The question here is which of 11 films with (001) faces has an electron affinity of 3.98 eV, within 0.08 eV. The electron affinity is calculated with PBEsol in Quantum ESPRESSO, one candidate at a time.

The table below lists the band gap for each candidate, taken from earlier calculations.

| candidate | crystal structure | film | band gap (eV) |
|---|---|---|---|
| Si(001) | diamond | 14.9 Å, H-capped | 0.853 |
| Sr2PdO3(001) | – | 13 Å, Sr at the surface | 0.267 |
| CaMoO4(001) | I4_1/a | 5.7 Å | 3.633 |
| TiO2(001) | Pnma | 18.1 Å | 2.677 |
| KCl(001) | rock salt | 12.5 Å | 5.029 |
| Mg2ZnO3(001) | C2/m | 11.3 Å | 1.990 |
| InAuCl2(001) | – | 9 Å, Au at the surface | 2.618 |
| PbSO3(001) | Pnma | 13.5 Å | 3.480 |
| ZrHfO4(001) | P2_1/c | 8.0 Å | 3.397 |
| CaBr2(001) | Pnnm | 10.8 Å | 4.359 |
| MnWO4(001) | P2/c | 5.0 Å | 1.665 |

What helps here is that, for films with (001) faces, earlier results show a larger band gap mostly going with a smaller electron affinity. I picked candidates on that basis.

The first candidate was KCl(001), with an electron affinity of 1.22 eV. Since the result is below the target, I moved to a smaller band gap and took Si(001) (0.853 eV), which gave 4.02 eV. Since that is close enough to 3.98 eV, this crystal is the one the search was meant to find, and the search ends after two runs.